At which pressure does the Fermi velocity of TiAl3 (I4/mmm) come to 4.66 ×10⁵ m/s? The tolerance is 0.01 ×10⁵ m/s. Runs are done with rVV10 in VASP. The available settings are 0, 3, 6 and 9 GPa. No others can be run.

First setting 0 GPa. The value comes out as 4.60 ×10⁵ m/s.

An extreme setting was used for the first run. The value it gave was too low. The search can only move one way from there. 3 GPa came next. It gave 4.66 ×10⁵ m/s. This is close enough. The search is complete after two runs.